Which of 9 crystals that contain oxygen has a minimum direct gap of 4.403 eV, within 0.200 eV? To answer this, LDA calculations in ABINIT were run for one candidate at a time. The crystal structures had been relaxed with r2SCAN before these calculations. Each candidate's mean atomic mass was available in advance and is tabulated here.

\begin{tabular}{lr}
\hline
candidate & mean atomic mass (u) \\
\hline
Mg4SiGeO8 (F-43m) & 23.28 \\
ZrSeO (P4/nmm) & 62.06 \\
RbClO3 (R3m) & 33.78 \\
TaHO2 (P4/mmm) & 53.49 \\
TaClO2 (P4/mmm) & 62.10 \\
BaZr2PbO6 (Cm) & 62.30 \\
SiO2 (P3\_121) & 20.03 \\
WSnO5 (Pm) & 54.65 \\
BaCaTi2O6 (P4mm) & 36.91 \\
\hline
\end{tabular}

Among crystals that contain oxygen, a higher mean atomic mass had mostly gone with a smaller minimum direct gap in earlier results. The search used this as a guide, within crystals that contain oxygen only.

1. The first candidate was ZrSeO, with a calculated minimum direct gap of 0.590 eV.
2. Below target, so the search moved to a lower mean atomic mass: RbClO3 (33.78 u) gave 5.090 eV.
3. A straight line through the last two results put the target at a mean atomic mass of about 38.10 u. Of the remaining candidates, BaCaTi2O6 came nearest (36.91 u) and gave 2.306 eV.

Across three runs, the closest result was 5.090 eV, obtained for RbClO3. The search rule and these results indicated that the wanted crystal should have a mean atomic mass between 33.78 u and 36.91 u. None of the untried candidates fell between these values, so the search ended without a match.